This search runs through 9 crystals of space group Cm one at a time, calculating the effective hole mass with revPBE in GPAW, until one gives 0.209 mₑ within 0.007 mₑ. Before these calculations, all structures had been relaxed with r2SCAN. The table lists the band gap of every candidate, taken from earlier calculations.

```
candidate    band gap (eV)
Ti2SnPb3O9            2.37
Ge3PbTe4              0.67
Ge6SnPbTe8            0.57
Zn3HgTe3Se            0.45
Zn3HgTeSe3            0.54
Ge3SnTe4              0.52
Ga5SbAs3P             0.47
Al4AsP3               1.52
Zn3HgTe2Se2           0.38
```

Among crystals of space group Cm, a larger band gap has mostly gone with a larger effective hole mass in earlier results. The search uses this as a guide.

For Ga5SbAs3P, the first candidate, the effective hole mass is 0.091 mₑ. Below target, so the next candidate is Ge6SnPbTe8, with a larger band gap of 0.57 eV. It gives 0.250 mₑ. Above target, so the next candidate is Ge3SnTe4, with a smaller band gap of 0.52 eV. It gives 0.211 mₑ. With 0.211 mₑ, Ge3SnTe4 meets the target. The search ends after three runs.